This search looks for the pressure that gives MgZn2O3 (P3m1) a minimum direct gap of 3.346 eV, allowing 0.010 eV. All runs are done in GPAW with HSE06@PBE. All calculations start from structures relaxed earlier with PBEsol. The settings at which a run can be performed are 0, 4, 8, 12 and 16 GPa, and no intermediate values are available.

The search starts at 0 GPa, which gives 3.055 eV. Because the starting setting lies at the edge of the range and its result is too low, the remaining settings all lie on one side. Of these, 8 GPa is run next and yields 3.215 eV. By a linear estimate through the last two points, the target lies at about 14.6 GPa. The next run uses 16 GPa and yields 3.347 eV. That lies within the tolerance, so no further run is needed. Total: three runs.